Which of 17 crystals that contain caesium has an effective hole mass of 2.1 mₑ, within 0.1 mₑ? The effective hole mass is calculated for one candidate at a time, with r2SCAN in VASP 6.6.1.

The table lists the minimum direct gap of each candidate, taken from earlier calculations.

| candidate | minimum direct gap (eV) |
|---|---|
| CsICl2 (R-3m) | 2.8 |
| Cs2GeSnBr2Cl4 (I4/mmm) | 0.7 |
| Cs2LiSbI6 (Fm-3m) | 2.4 |
| Cs2TeBr6 (Fm-3m) | 2.5 |
| CsMgI3 (P6_3/mmc) | 3.8 |
| CsPt2S3 (R-3m) | 1.5 |
| CsKScAgCl6 (F-43m) | 3.6 |
| CsFeS2 (Immm) | 1.6 |
| CsMgBi (P4/nmm) | 1.1 |
| CsNb2BiO7 (P4/mmm) | 2.5 |
| Cs2HI (P4/mbm) | 3.4 |
| CsZnSb (P-6m2) | 0.9 |
| Cs4ZnAsP (R3m) | 1.4 |
| CsKAgSbCl6 (F-43m) | 2.7 |
| Cs2CO3 (P6_3/mcm) | 3.9 |
| Cs3Bi (Fm-3m) | 1.2 |
| CsRbPtCl6 (F-43m) | 2.2 |

Among crystals that contain caesium, a larger minimum direct gap mostly goes with a larger effective hole mass, according to earlier results. The search uses this to choose the next candidate.

1. The search begins with Cs4ZnAsP. Its effective hole mass is 1.3 mₑ.
2. Too low. A larger minimum direct gap should help, so Cs2LiSbI6 (2.4 eV) comes next and yields 1.0 mₑ.
3. Against expectation, Cs2LiSbI6 gives a value further from the target, so the minimum direct gap is only part of the picture. The search continues. To bring the value up, the search moves to a larger minimum direct gap. With 3.6 eV, CsKScAgCl6 is chosen, and it gives 0.9 mₑ.
4. The rule of thumb did not hold for CsKScAgCl6, whose result lies further from the target. The minimum direct gap alone does not decide the outcome, and the search continues. Since the value is too low, we turn to Cs2CO3, with a larger minimum direct gap of 3.9 eV. The result is 2.1 mₑ.

This crystal meets the target within the tolerance, which ends the search after four runs.